This entry tracks the search for the strain along [110] under uniaxial stress that brings the volume per atom of InTe (I4/mcm) to 33.540 Å³, within 0.020 Å³, using PBE calculations in VASP. We only have calculations at -2.25, -1.5, -0.75 and 0 %, so those are the settings to choose from.

A first calculation at 0 % comes out at 33.683 Å³. The value so far is too high. Since stretching a crystal usually gives it more volume, the next setting to try is -1.5 %, which gives 33.377 Å³. From the last two runs, a linear estimate gives roughly -0.70 %. The next run is at -0.75 %, the nearest available, and gives 33.531 Å³. This lands within the tolerance around the target of 33.540 Å³, so no further runs are needed.